This section describes a search for the biaxial strain in the (100) plane that brings the mean nearest-neighbour distance of Cd3Te2Se (C222) to 2.7875 Å, within a tolerance of 0.0030 Å. All runs used PBE in CP2K. The setting can take only the values -4.5, -3, -1.5 and 0 %, and no other values were available for the calculations.

The first run, at 0 %, gives 2.8210 Å. Our value is too high. We know that stretching a crystal usually moves its atoms apart, so the next setting to try is -1.5 %, and it yields 2.8027 Å. A straight line through the last two runs reaches the target at about -2.7 %. The nearest available setting is -3 %, which gives 2.7859 Å. That result lies within the tolerance, so the search stops after three runs.